**Target minimum direct gap: a search among crystals of three elements**

Which of the 12 crystals of three elements has a minimum direct gap of 4.52 eV, to within 0.20 eV? The minimum direct gap is calculated for one candidate at a time with LDA in GPAW. All structures were first relaxed with r2SCAN and then used unchanged in the calculations. The table below gives the known mean atomic mass of every candidate.

| candidate | structure | mean atomic mass (u) |
|---|---|---|
| ScPO4 | I4_1/amd | 23 |
| Hf2SN2 | P-3m1 | 83 |
| NaHF2 | R-3m | 15 |
| MgZn4O5 | Imm2 | 37 |
| Mg3ZnTe4 | Cmmm | 81 |
| MgCd2O3 | P3m1 | 50 |
| YAlN2 | P3m1 | 36 |
| BiSeI | Pnma | 138 |
| Na4SnO3 | Cc | 32 |
| Al3InN4 | Pm | 31 |
| Zn3CdTe4 | Pmm2 | 102 |
| Sc5GaN6 | Amm2 | 32 |

For crystals of three elements, earlier calculations indicate that a smaller minimum direct gap mostly accompanies a higher mean atomic mass. The candidates are ranked accordingly.

The first candidate is Hf2SN2, with a calculated minimum direct gap of 1.84 eV.

Too low. The next choice is Na4SnO3, whose mean atomic mass of 32 u is lower, and it yields 2.00 eV.

The last result is short of the target, so the search moves to NaHF2, which has a lower mean atomic mass (15 u). It returns 6.94 eV.

A linear estimate from the last two results suggests a mean atomic mass of roughly 23 u. The nearest remaining candidate is ScPO4, at 23 u, which yields 4.77 eV.

A straight line through the last two results puts the target at a mean atomic mass of about 24 u. Of the remaining candidates, Al3InN4 comes closest (31 u), and it gives 2.15 eV.

After five runs, the workflow stops without finding a suitable crystal. The rule that guided the search, taken together with the values obtained, places the required mean atomic mass between 23 u and 31 u. No untried candidate lies within that interval. The nearest value came from ScPO4, with 4.77 eV.